# Choice of biaxial strain in the (100) plane for a target band gap in Na3BN2 (P2_1/c)

We look for the biaxial strain in the (100) plane at which Na3BN2 (P2_1/c) has a band gap of 2.796 eV, within 0.009 eV. The runs use HSE06@PBE in GPAW. The crystal structures had been relaxed with r2SCAN beforehand. Admissible settings: -1.6, -0.8, 0, +0.8 and +1.6 %. No intermediate values can be computed.

A first calculation at 0 % returns 2.889 eV. This is too high. One run does not show which way to go, so a second run is made at -0.8 %. It gives 2.928 eV. A straight line through the last two runs reaches the target at about +1.91 %. The nearest available setting is +1.6 %, which gives 2.798 eV. The tolerance is met, so no further run is needed.